**Target density of states near the Fermi level for TiTaGe2 (Amm2): search over the thickness of a film with (010) faces**

Sought is the thickness of a film with (010) faces at which TiTaGe2 (Amm2) has a density of states near the Fermi level of 1.019 states/eV per atom (within 0.010 states/eV per atom). Calculations with PBE in CP2K 2026.2 are used for this. Runs may be carried out at 4.5, 6.1, 7.6 and 9.1 Å, and at no other settings.

The search is started at 7.6 Å, where 0.843 states/eV per atom results. The result is too low, and the direction cannot be told from a single run. At 4.5 Å, 1.022 states/eV per atom is then found. The result lies close enough to the target, and no further runs are needed. In total, two runs were made.